At which pressure does the lattice parameter c of Li2AsCl (P-6m2) reach 11.2909 Å, within 0.0300 Å? We answered this with calculations using PET-OMAD-S in UPET 0.3.1. The available runs are restricted to 0, 2, 4, 6 and 8 GPa, and intermediate settings were not computed.

At 2 GPa, the starting point, the result is 11.4963 Å.

Given that pressure usually shortens the lattice parameters, a value that is too high points toward 4 GPa, and the run there gave 11.3377 Å.

The change was in the right direction but too small, and the next run, at 6 GPa, goes further. It gives 11.2077 Å.

The neighbouring settings 4 GPa and 6 GPa bracket the target of 11.2909 Å, but both results fall outside the tolerance, and the search stops without a match. The nearest result is 11.3377 Å at 4 GPa. Joining the two results by a straight line gives about 4.7 GPa for the target.